We wish to know the biaxial strain in the (001) plane at which the density of MgCd2HgSe4 (I-42m) comes to 5.76 g/cm³, give or take 0.01 g/cm³. Calculations with PBEsol, carried out in the unnamed code, will settle the question. Only the settings -2.4, -1.2, 0, +1.2 and +2.4 % can be computed. Intermediate values are not available.

Starting at 0 %, the result is 5.72 g/cm³. Our value is too low at this stage. Since stretching a crystal usually lowers its density, the next setting to try is -2.4 %, and it gives 5.81 g/cm³. Drawing a straight line through the two most recent results, we expect the target near -1.1 %. We therefore run at -1.2 %, the closest setting to hand, and obtain 5.76 g/cm³. With 5.76 g/cm³ at -1.2 %, the target of 5.76 g/cm³ is met. In total three runs were needed.